The task is to find, among 10 crystals that contain scandium, a crystal with a maximum zone-centre phonon frequency without LO shift of 835.1 cm⁻¹ give or take 20.0 cm⁻¹. We work through the candidates one by one, using r2SCAN in the unnamed plane-wave code.

The table below gives the volume per atom for each candidate, taken from earlier calculations.

| candidate | structure | volume per atom (Å³) |
|---|---|---|
| ScAgSe2 | I-42d | 27.648 |
| ScIrSb | P-62m | 18.959 |
| YScAl2O6 | I-42m | 9.684 |
| Sc4AlInN6 | C2/m | 11.093 |
| Sc5InN6 | P-3m1 | 11.587 |
| Y2Sc5GaN8 | P4/mmm | 12.067 |
| Sc2InN3 | C2/c | 11.805 |
| ScInN2 | Pmn2_1 | 14.987 |
| ScAl2N3 | P6_3mc | 11.686 |
| Sc3AlN4 | P4/mmm | 10.720 |

We can use what earlier results tell us about crystals that contain scandium. In these, the ones with a larger volume per atom mostly have a lower maximum zone-centre phonon frequency without LO shift, and this steers the search. We begin with ScIrSb, which gives 258.5 cm⁻¹. We are too low, which points to a crystal with a smaller volume per atom. With 9.684 Å³, YScAl2O6 fits, and it gives 825.9 cm⁻¹. This is the crystal that meets the target, found after two runs.